# Which pressure brings InP (zinc blende) to the wanted volume per atom?

At which pressure does the volume per atom of InP (zinc blende) come to 24.1 Å³, within 0.1 Å³? We run Vashishta calculations in LAMMPS to find out. At present the workflow accepts just the settings 0, 2, 4 and 6 GPa.

At 0 GPa, the first calculation yields 25.3 Å³.

The current value is too high, and pressure lowers the volume per atom. The next run therefore uses 4 GPa and returns 24.1 Å³. The result matches 24.1 Å³ within the tolerance, and the search stops after two runs.